# On locating a prescribed formation energy among crystals that contain arsenic

Among 9 crystals that contain arsenic, a crystal is sought whose formation energy is -0.32 eV/atom, to within 0.02 eV/atom. For this purpose the formation energy is calculated candidate by candidate with MS2 using VASP 6.6.1.

The table below lists the known mean atomic mass of each candidate.

\begin{tabular}{lrr}
\hline
candidate & structure & mean atomic mass (u) \\
\hline
In4AsP3 & P-43m & 78.39 \\
AlGaBiAs & I2\_12\_12\_1 & 95.15 \\
TaAs & I4\_1md & 127.94 \\
Ga2AsP & R3m & 61.34 \\
Al2AsP & R3m & 39.96 \\
Li2TaAsO6 & P4/m & 36.57 \\
Ca3Ag3AsP2 & P-6 & 64.52 \\
AlGaSbAs & R3m & 73.35 \\
In2AsP & R3m & 83.88 \\
\hline
\end{tabular}

The selection makes use of the observation, from earlier results for crystals that contain arsenic, that a higher mean atomic mass is mostly accompanied by a higher formation energy.

A value of -0.17 eV/atom results for AlGaBiAs, the first candidate. This result is too high, so a crystal with a lower mean atomic mass is taken next: In2AsP, with a mean atomic mass of 83.88 u. It gives -0.21 eV/atom. A straight line through the last two points meets the target at a mean atomic mass of about 52.89 u. The candidate nearest to this among those left is Ga2AsP (61.34 u), which gives -0.38 eV/atom. From a straight line through the two most recent results, a mean atomic mass of about 69.30 u is expected to meet the target. The next candidate is AlGaSbAs, whose mean atomic mass of 73.35 u comes closest, and the result is -0.31 eV/atom. With this, the crystal that was sought has been found.